### Finding the pressure that gives In2AgAu6Pd (P3m1) a set lattice parameter a

We want to find the pressure at which the lattice parameter a of In2AgAu6Pd (P3m1) reaches 4.5820 Å, within 0.0030 Å. We answer this with calculations using SevenNet-l3i5 in SevenNet. Only the following settings are possible for the runs: 0, 1, 2 and 4 GPa.

At 0 GPa, the first run gives 4.5895 Å. The value so far is too high. We know that pressure usually shortens the lattice parameters. So the next run used 2 GPa. It gave 4.5574 Å. The target falls between the runs at 0 GPa and 2 GPa. The next run is at 1 GPa, in between. It gives 4.5728 Å. 0 GPa and 1 GPa are neighbouring settings. Their results enclose the target of 4.5820 Å. Still, both miss the tolerance. The nearer result is for 0 GPa, at 4.5895 Å. A straight line between them meets the target at about 0.4 GPa.